Which biaxial strain in the (001) plane gives ZnS (zinc blende) an in-plane stress of 1.777 GPa, within 0.200 GPa, is the question here, and calculations with PBEsol in VASP settle it. Only the settings -2, -1, +1 and +2 % enter the calculations, so the answer must come from among them.

We begin at -2 % and obtain -1.984 GPa. The value so far is too low. Since more stretching needs more tensile stress, the search moves to -1 %, which gives -0.967 GPa. Drawing a straight line through the two latest results puts the target near +1.7 %. At +2 %, the closest setting on offer, the result is 1.756 GPa. With this result inside the tolerance, the search concludes.